We ask what strain along [1-100] under uniaxial stress brings the Fermi velocity of Nb2CN (P3m1) to 3.925 ×10⁵ m/s, allowing a deviation of 0.010 ×10⁵ m/s. The answer is sought through calculations with PBEsol in Quantum ESPRESSO. At our disposal are runs at the settings 0, +1.2, +2.4 and +3.6 % and at no others, and it is within this set that the answer has to be found.

We begin at +2.4 %, where the calculation gives 3.785 ×10⁵ m/s. Being too low, this calls for a change of setting, but its direction cannot be told from one run. A second run at 0 % gives 3.669 ×10⁵ m/s. The last step went the wrong way, so the next run is made on the other side, at +3.6 %. It gives 3.924 ×10⁵ m/s. The result falls within the tolerance of the target, and the search is complete after three runs.